### Matching a required volume per atom of B2AsN (P-4m2) through the pressure

For B2AsN (P-4m2), the pressure was varied to bring the volume per atom to 9.54 Å³, within 0.02 Å³. Each run was a PET-OMat-S calculation in UPET 0.3.1. Calculations could be done only for the settings 0, 2, 4 and 8 GPa, and no values between or beyond these were available.

The search began at 0 GPa, with a result of 9.74 Å³.

At this point the value was too high. From physics, pressure lowers the volume per atom. Following this, 4 GPa was run next and gave 9.54 Å³. Since this lay within the tolerance, no further runs were needed, and two runs had been made in total.